So, for Si (diamond): which share of Si replaced by Sn brings its volume per atom to 35.065 Å³, to within 0.700 Å³? We'll work it out with PBEsol, using GPAW 26.7.0. We can only run it at 0, 37.5, 62.5, 87.5 and 100 %, so those are the settings to pick from.

Our first run is at 62.5 %, and it comes out at 28.691 Å³. That's too low, and from one run we can't tell which way to go, so we try 37.5 %. It gives 25.005 Å³.

The last change went the wrong way. On the other side, at 87.5 %, we get 32.569 Å³. Right direction, not enough. Next we try 100 %, further along, and get 34.683 Å³. So 100 % is the answer, with 34.683 Å³. That took four runs.

Here is the whole sequence of runs, first to last.

```
share replaced (%)  volume per atom (Å³)
62.5                              28.691
37.5                              25.005
87.5                              32.569
100                               34.683
```